**A search of crystals that contain gadolinium for a specified net spin moment per atom**

The task was to identify which of 11 crystals that contain gadolinium has a net spin moment per atom of 3.55 μB within 0.10 μB. The net spin moment per atom was computed successively for individual candidates with PBEsol in VASP 6.6.1. The following table gives the volume per atom of the candidates, taken from earlier calculations.

```
candidate   structure  volume per atom (Å³)
Gd2CuS4        I4/mmm                19.659
GdGa3B3           R3m                16.895
Cs2GdAgCl6      Fm-3m                29.902
Gd2In        P6_3/mmc                27.590
GdBi        rock salt                31.165
LaGdB12         Fm-3m                 9.923
GdScO3           Pnma                12.347
GdMnInO4         I4mm                12.406
GdNbS4           C2/c                21.083
GdYH2O4            Pm                11.054
GdAgGe          P-62m                20.334
```

Earlier results establish a tendency within crystals that contain gadolinium: those with a larger volume per atom mostly have a larger net spin moment per atom. The candidates were chosen with this in mind.

The calculation for GdGa3B3, taken first, gives 0.97 μB. With the value below the target, the search moved to GdBi, a crystal with a larger volume per atom (31.165 Å³), which gives 3.49 μB. The result lies within the tolerance, and this crystal is therefore the one sought.